Suppose we need the lattice parameter a of Ba2ZrTiO6 (Fm-3m) to be 8.0934 Å, to within 0.0100 Å. At which pressure does that happen? Calculations with PBE in Quantum ESPRESSO can tell us. Keep in mind that runs can only be done at the following settings: 0, 5, 10 and 20 GPa.

The first calculation, at 20 GPa, gives 7.9750 Å. So far the value is too low. Since pressure usually shortens the lattice parameters, the next setting should lie on the side this points to, so we try 10 GPa. It gives 8.0967 Å. Since this lies within the tolerance, no further runs are needed. To hit 8.0934 Å exactly, interpolation between the runs points to a setting of about 10.27 GPa.